We searched for the biaxial strain in the (100) plane that gave TiNbN2 (P4/mmm) a strain normal to the plane of 1.6 %, within 0.1 %. The calculations used PBEsol in GPAW 26.7.0. We could run the calculations at -2, -1, +1 and +2 % and at no other settings.

A first run at +1 % came out at −0.7 %. The current value was too low. The next step followed from the fact that a crystal that is stretched in a plane usually gets thinner across it. We chose −1 %. It gave 0.7 %. A linear estimate put the target at about −2.3 %. The next run used −2 %, the nearest setting. Result: 1.6 %. That met the tolerance. The search was over after three runs.

Here is the full record of runs, from first to last.

```
strain (%)  normal strain (%)
1                        −0.7
−1                        0.7
−2                        1.6
```